Search over biaxial strain in the (001) plane for a target mean nearest-neighbour distance in ZrHf2VO8 (Cmmm)

Calculations with r2SCAN in VASP were run to find the biaxial strain in the (001) plane that brought the mean nearest-neighbour distance of ZrHf2VO8 (Cmmm) to 1.9899 Å within 0.0020 Å. The available runs covered -3.6, -2.4, -1.2 and 0 %, and nothing in between or beyond.

Run one was done at -3.6 % and gave 1.9626 Å.

Because stretching a crystal usually moves its atoms apart, and because the value so far was too low, the search continued with -2.4 %. This run gave 1.9754 Å.

A straight-line estimate through the last two results gave roughly -1.0 %. Rounded to the nearest available setting, -1.2 %, this yielded 1.9891 Å.

That value lay within the tolerance, and the search was closed.